It is to be determined at which strain along [001] under uniaxial stress the density of LaScO3 (Pnma) is 5.911 g/cm³, with a tolerance of 0.006 g/cm³. PBEsol calculations in the unnamed plane-wave code are used for this. Only the settings -1.5, 0, +1.5 and +3 % are available for the runs.

A first run was made at +1.5 %, giving 5.863 g/cm³. It is known that stretching a crystal usually lowers its density. As the current value is too low, -1.5 % is chosen for the next run, and a value of 5.923 g/cm³ is obtained. As the target is enclosed by the runs at -1.5 % and +1.5 %, the setting 0 % between them was chosen. It gave 5.894 g/cm³. The search is concluded without a suitable setting being found. The target, 5.911 g/cm³, falls between the results for -1.5 % and 0 %, but both lie outside the tolerance. The best result is 5.923 g/cm³, obtained with -1.5 %, and the target would be reached at about -0.9 % by linear interpolation.